Identification of a crystal with a prescribed electron affinity among films that contain oxygen

To identify which of 10 films that contain oxygen reaches an electron affinity of 2.2 eV within 0.1 eV, the electron affinity is calculated candidate by candidate with PBE as implemented in VASP 6.6.1.

For each candidate, the mean nearest-neighbour distance obtained in earlier calculations is given in the table below.

| candidate | crystal structure | film | mean nearest-neighbour distance (Å) |
|---|---|---|---|
| CaO(001) | rock salt | 14.5 Å | 2.386 |
| SrZrO3(100) | Pnma | 8.8 Å | 2.130 |
| HfGeN2O(010) | Cc | 9.3 Å | 1.825 |
| BiVO4(110) | I4_1/amd | 5.2 Å | 1.812 |
| Sc2Si2O7(110) | C2/m | 15.4 Å | 1.721 |
| Y2O3(11-20) | P-3m1 | 5.5 Å | 2.187 |
| MgZn2O3(010) | Imm2 | 4.9 Å | 1.904 |
| TeO2(010) | P2_12_12_1 | 5.1 Å | 1.870 |
| HfO2(100) | P4_2/mnm | 4.9 Å | 1.964 |
| LuInO3(100) | C2/m | 11.7 Å | 2.156 |

The choice of candidates was guided by earlier results for films that contain oxygen, according to which those with a larger mean nearest-neighbour distance mostly show a smaller electron affinity. A value of 3.2 eV is found for the first candidate, Sc2Si2O7(110). This result is too high, so a crystal with a larger mean nearest-neighbour distance is taken next: MgZn2O3(010), with a mean nearest-neighbour distance of 1.904 Å. It gives 4.0 eV. For MgZn2O3(010), the result departs from the target rather than approaching it, which shows that the mean nearest-neighbour distance does not fully determine the outcome. The search proceeds. To lower the result, a crystal with a larger mean nearest-neighbour distance is selected: Y2O3(11-20) (2.187 Å). Its calculation yields 1.7 eV. A straight-line estimate through the latest two results gives a mean nearest-neighbour distance of about 2.125 Å. Of the candidates not yet calculated, SrZrO3(100) lies nearest, at 2.130 Å, and yields 2.2 eV. The candidate meeting the target is SrZrO3(100), with 2.2 eV.